Hg2SeS (P3m1) with the biaxial strain in the (0001) plane varied to match a required volume per atom

Using PBEsol+D3(BJ) in SIESTA, we searched for the biaxial strain in the (0001) plane at which the volume per atom of Hg2SeS (P3m1) equalled 26.44 Å³ within 0.04 Å³. Runs could be carried out only at -3.6, -2.4, -1.2 and 0 %, so the search was restricted to these settings.

Starting at 0 %, we found 26.68 Å³. At this stage the value was too high. It is known that stretching a crystal usually gives it more volume. The search therefore continued with -2.4 %, and the result was 26.16 Å³. A straight line through the last two runs reached the target at about -1.1 %. The nearest available setting was -1.2 %, which gave 26.43 Å³. The result was close enough to 26.44 Å³, within the tolerance, and the search stopped here.